At what biaxial strain in the (001) plane does the volume per atom of Sc3Al2InN6 (C2/m) come to 11.3 Å³ within 0.1 Å³? I determined this with SevenNet-0 calculations in SevenNet. The available runs cover -1.5, 0, +1.5 and +3 % and nothing in between.

At 0 % the result is 10.9 Å³. With the value too low, I used what is known from physics: stretching a crystal usually gives it more volume. That pointed me to +1.5 %, and the run gave 11.1 Å³. From a straight line through the last two runs I expect the target near +3.0 %, so I go to +3 %, the closest available. The result is 11.3 Å³. This lies close enough to the target of 11.3 Å³, and I stopped after three runs.